### Crystals that contain strontium: a search by elastic constant C44

Which of 15 crystals that contain strontium has an elastic constant C44 of 89 GPa, within 4 GPa? The elastic constant C44 is calculated for one candidate at a time, with SevenNet-l3i5 in SevenNet 0.13.0.

Earlier calculations give the formation energy of each candidate. The table lists them.

```
candidate             formation energy (eV/atom)
Sr2NbPO6 (P4/mmm)                        -2.3269
Sr2HfPbO6 (Fm-3m)                        -2.4975
BaSr2Hf3O9 (P-3m1)                       -3.3706
Sr2ZrSnO6 (P4/mmm)                       -2.6924
Ba2SrSn3O9 (P-3m1)                       -2.1789
SrHfAl2O6 (P4/mmm)                       -2.9076
SrScIr4 (F-43m)                          -0.4733
SrCaCu2Se4 (P4/mmm)                      -0.9422
Sr2HfRuO6 (P4/mmm)                       -2.5478
SrHf2SnO6 (P4/mmm)                       -2.8932
Sr3Nb2SnO9 (P4/mmm)                      -2.5561
Sr2Si (antifluorite)                     -0.3307
Sr2NiCuAs2 (P-6m2)                       -0.7992
Sr2HfSnO6 (P4/m)                         -2.8053
SrTiGaIr (F-43m)                         -0.0867
```

For crystals that contain strontium, those with a higher formation energy mostly have a lower elastic constant C44. This guides the choice. The calculation for SrHfAl2O6 comes first. It gives an elastic constant C44 of 123 GPa. That is too high. So a crystal with a higher formation energy is next: Ba2SrSn3O9, with -2.1789 eV/atom. It gives 89 GPa. This is the crystal we were looking for.